The question is which of 12 crystals of space group P4/mmm that contain oxygen has an elastic constant C13 of 118 GPa to within 3 GPa. The elastic constant C13 is obtained candidate by candidate from SevenNet-l3i5 calculations in SevenNet. From earlier calculations, the volume per atom of each candidate is already known, and the values are listed below.

| candidate | volume per atom (Å³) |
|---|---|
| ZrHfGe2O6 | 13.96 |
| Sr2HfPbO6 | 14.92 |
| Sr2Ti2O5 | 13.43 |
| Mg2HfTiO6 | 12.41 |
| LaScAl2O6 | 10.35 |
| NbSnPb2O6 | 14.03 |
| Rb2Zr2O5 | 17.35 |
| Gd2TiAlO6 | 11.18 |
| Nd2Ti2SeO5 | 14.52 |
| Ca3MnO4 | 13.48 |
| LaTa2AgO7 | 15.23 |
| CaHfSO2 | 17.21 |

For crystals of space group P4/mmm that contain oxygen, earlier results indicate that the volume per atom and the elastic constant C13 mostly move in opposite directions, with a larger volume per atom going with a lower elastic constant C13. We let this guide the search.

1. LaScAl2O6 is calculated first, and its elastic constant C13 is 132 GPa.
2. Since the result is above the target, we turn to a crystal with a larger volume per atom, namely Gd2TiAlO6 (11.18 Å³). It gives 118 GPa.

For Gd2TiAlO6 we obtain 118 GPa, close enough to 118 GPa, so the search is complete after two runs.